The aim was to find the biaxial strain in the (0001) plane at which VCrO3 (R32) attained a maximum atomic spin moment of 2.457 μB within 0.008 μB. Calculations were performed with PBE in ABINIT. Only the settings -2, -1, 0, +1 and +2 % were available for the calculations.

We started at +1 % and obtained 2.504 μB.

The first value was too high. To find the direction of change, a run at 0 % was added, yielding 2.461 μB.

The result was accordingly accepted as matching the target of 2.457 μB, and the search was stopped.